## Finding a crystal with a chosen formation energy among crystals that contain phosphorus

We have 8 crystals that contain phosphorus. We want one with a formation energy of −0.441 eV/atom, give or take 0.090 eV/atom. Each candidate is calculated in turn, using PBEsol+D3 in SIESTA.

Each candidate's mean nearest-neighbour distance is known from earlier calculations. The table lists them.

| candidate | structure | mean nearest-neighbour distance (Å) |
|---|---|---|
| AlIn4SbAs3P | P1 | 2.53 |
| Al6Sb2As3P | Pmm2 | 2.49 |
| AlGa4As4P | Cm | 2.42 |
| Al4As3P | P-43m | 2.42 |
| BaLi2MgP2O8 | P-3 | 1.74 |
| BaLi2MgAsPO8 | P3 | 1.80 |
| In2AsP | P-4m2 | 2.57 |
| In3AsP2 | Imm2 | 2.56 |

For crystals that contain phosphorus, past results show a trend. When the mean nearest-neighbour distance is larger, the formation energy is mostly higher as well. We let this guide the search.

First up: In2AsP. We get a formation energy of −0.189 eV/atom.

Too high, so the next pick has a smaller mean nearest-neighbour distance. That is Al6Sb2As3P, at 2.49 Å, and it comes out at −0.326 eV/atom.

Since the value exceeds the target, the next candidate should have a smaller mean nearest-neighbour distance. This is AlGa4As4P, at 2.42 Å, which yields −0.362 eV/atom.

We have found the crystal we were looking for. The search is over.